Using VASP and BEEF-vdW, the change in volume per atom is calculated for candidates from a set of 9 point defects in crystals that contain platinum, one at a time, until a value within 0.10 % of 1.34 % is found. The candidates and their distance to the site's neighbours, as obtained in earlier calculations:

| candidate | crystal structure | defect | mean distance to neighbours (Å) |
|---|---|---|---|
| AuPt | R-3m | Ni-doped, cell of 32 atoms | 2.85 |
| PtSi | Pnma | 6.25% Cu | 2.66 |
| PtN2 | Pa-3 | Au-doped, cell of 24 atoms | 2.20 |
| PtSn2 | fluorite | Ni-doped, cell of 24 atoms | 2.78 |
| CuPt7 | Fm-3m | Au-doped, cell of 32 atoms | 2.82 |
| CoPtO2 | R-3m | 14.3% Ag | 2.14 |
| AlPt2 | Pnma | 6.25% Pd | 2.83 |
| Pt2Sn3 | P6_3/mmc | 4.17% Ga | 3.05 |
| Al2Pt | antifluorite | Cd-doped, cell of 24 atoms | 2.71 |

Selection rule, valid for point defects in crystals that contain platinum: a larger distance to the site's neighbours mostly indicates a smaller change in volume per atom, according to earlier results.

Candidate 1: Pt2Sn3 with 4.17% Ga. Calculated change in volume per atom: -0.86 %.

The value is too low. PtSi with 6.25% Cu, with its smaller distance to the site's neighbours of 2.66 Å, is calculated next and yields -0.62 %.

To raise the result, Au-doped PtN2 is chosen, whose distance to the site's neighbours is smaller (2.20 Å). Its value is 2.51 %.

The search ends here without a candidate. According to the rule that guided it and the values computed so far, the wanted crystal would have a distance to the site's neighbours from 2.20 Å to 2.66 Å, and none of the candidates not yet computed lies in that interval. Of the crystals computed, Au-doped PtN2 came closest, at 2.51 %.